I looked for the pressure at which the Debye temperature of HgTe (zinc blende) comes to 134.3 K, within 1.0 K, using PBEsol in VASP. We can only run the calculations at 0, 2, 4, 6 and 8 GPa.

Starting at 0 GPa gives 138.2 K. With the first run at the limit of the range giving a value that was too high, every remaining setting lies on one side of it. Next in line was 4 GPa, which gave 127.5 K. A straight line through the last two runs reaches the target at about 1.5 GPa. The nearest available setting is 2 GPa, which gives 133.7 K. This meets the target of 134.3 K within the tolerance, and the search stops after three runs.